**Search among crystals that contain bismuth for a target Young's modulus**

Which of 11 crystals that contain bismuth has a Young's modulus of 128 GPa, within 4 GPa? We calculate the Young's modulus for one candidate at a time, with PET-OMAD-S in UPET.

For each candidate, the mean nearest-neighbour distance from earlier calculations is listed below.

```
candidate              mean nearest-neighbour distance (Å)
B6Bi (R-3m)                                         1.8145
Y4GaPd4Bi (P4/m)                                    2.8128
Ga3BiN2 (I-4m2)                                     2.1536
BiVO4 (P4/nbm)                                      1.8503
In2Pt8Bi (P4/mmm)                                   2.8061
Sr2Hf2Pb2Bi (Cc)                                    3.0124
PdPtSnBi (P3m1)                                     2.7378
Mg4Ag4BiSb3 (P-43m)                                 2.8045
Rb2AgBiBr6 (P4/mmm)                                 2.9435
InNiBi (half-Heusler)                               2.7462
Al2InBi2As (Cm)                                     2.5986
```

Among crystals that contain bismuth, a larger mean nearest-neighbour distance has mostly gone with a lower Young's modulus in earlier results, and the choice follows this. Mg4Ag4BiSb3 comes first and gives 42 GPa. Since the value is too low, we pick Ga3BiN2, whose mean nearest-neighbour distance is smaller at 2.1536 Å. The result is 56 GPa. Too low. We move to a smaller mean nearest-neighbour distance and take B6Bi (1.8145 Å), which gives 272 GPa. Too high. We move to a larger mean nearest-neighbour distance and take BiVO4 (1.8503 Å), which gives 126 GPa. The target of 128 GPa is met, and the search ends with this crystal.